Identification of a crystal with a specified maximum zone-centre phonon frequency without LO shift among crystals of two elements

This record covers a search among 11 crystals of two elements for a maximum zone-centre phonon frequency without LO shift of 300 cm⁻¹ within 20 cm⁻¹. The maximum zone-centre phonon frequency without LO shift of each candidate was calculated individually, using PBE in GPAW.

Previously calculated volumes per atom of the candidates are listed below.

```
candidate   structure  volume per atom (Å³)
ZrO2         fluorite                  11.1
Sr3Cd           Fm-3m                  41.8
SiSn             R-3m                  27.7
Ni3Si      Cu3Au type                  10.8
FeGe2          P4/mmm                  14.8
SiGe3          P6_3mc                  22.9
Si7Ge           P-43m                  20.9
VC          rock salt                   9.1
RuW            P4/mmm                  15.0
MnB2           P6/mmm                   7.6
Ag3Au      Cu3Au type                  17.8
```

Earlier results for crystals of two elements showed that those with a larger volume per atom mostly had a lower maximum zone-centre phonon frequency without LO shift. This trend was used to choose the next candidate.

The initial candidate, Ag3Au, yielded a maximum zone-centre phonon frequency without LO shift of 153 cm⁻¹.

To bring the value up, a smaller volume per atom was needed. Ni3Si, at 10.8 Å³, was calculated and returned 321 cm⁻¹.

Drawing a straight line through the last two points gave a volume per atom of about 11.7 Å³. ZrO2, with 11.1 Å³, was nearest among those left and yielded 555 cm⁻¹.

Against expectation from the volume per atom, the result for ZrO2 moved away from the target. The search was continued. With the result too high, the search moved to a larger volume per atom: RuW (15.0 Å³), which gave 205 cm⁻¹.

By linear estimate, the target corresponded to a volume per atom of about 13.9 Å³. FeGe2 was the closest remaining match at 14.8 Å³ and gave 293 cm⁻¹.

This crystal matched the requirement, and the search ended after five runs.